This search covers 12 crystals of four elements. The aim is an effective hole mass of 0.8 mₑ, within 0.1 mₑ, calculated with revPBE in GPAW, one crystal after another. We take structures that were relaxed beforehand with PBEsol, not with the method of these calculations. Below, the table gives each candidate with its minimum direct gap from earlier calculations.

| candidate | minimum direct gap (eV) |
|---|---|
| Hf2TiSiO8 (I-4m2) | 3.697 |
| TiSiSn2O8 (I-4m2) | 2.078 |
| K2LiBiCl6 (P4/mmm) | 1.582 |
| AlGa2SbP2 (Imm2) | 0.859 |
| GaBPN (P3m1) | 0.570 |
| MgZn2HgS4 (P3m1) | 1.219 |
| Ga6SbAsP4 (Pm) | 0.611 |
| SrTi2PbO6 (P4mm) | 2.466 |
| BaSrTi2O6 (P4mm) | 2.319 |
| NaHfCu3Se4 (P-43m) | 1.669 |
| TiSnPb2O6 (I4mm) | 2.675 |
| Mg3Cd3Te5Se (Cm) | 1.322 |

Among crystals of four elements, a larger minimum direct gap mostly goes with a larger effective hole mass, according to earlier results. The search uses this to pick candidates.

Starting candidate GaBPN. Result: 0.4 mₑ. Below target, so a larger minimum direct gap is next: AlGa2SbP2 (0.859 eV) gives 0.2 mₑ. This does not fit the rule of thumb: AlGa2SbP2 lands further from the target. Other things besides the minimum direct gap matter, so we keep searching. We need a higher value and turn to MgZn2HgS4, with a larger minimum direct gap of 1.219 eV. It returns 0.5 mₑ. From the last two results, a straight line places the target at a minimum direct gap of about 1.579 eV. K2LiBiCl6, with 1.582 eV, lies closest and yields 0.2 mₑ. The result for K2LiBiCl6 moves away from the target, against the rule of thumb. So the minimum direct gap is not all that counts, and we continue. We need a higher value and turn to NaHfCu3Se4, with a larger minimum direct gap of 1.669 eV. It returns 0.7 mₑ. That matches 0.8 mₑ, and the search ends with this crystal after five runs.